Here I determine, with r2SCAN calculations in the unnamed code, the pressure at which TaN (WC type) has a lattice parameter a of 2.9192 Å within 0.0020 Å. I can give results for 0, 3, 6 and 12 GPa only, since these are the settings at which runs are possible.

My first run is at 0 GPa and yields 2.9361 Å.

The last result was too high. Since pressure usually shortens the lattice parameters, the target lies toward 6 GPa, and that run gave 2.9194 Å.

It meets the target of 2.9192 Å within the tolerance, so I made no further runs.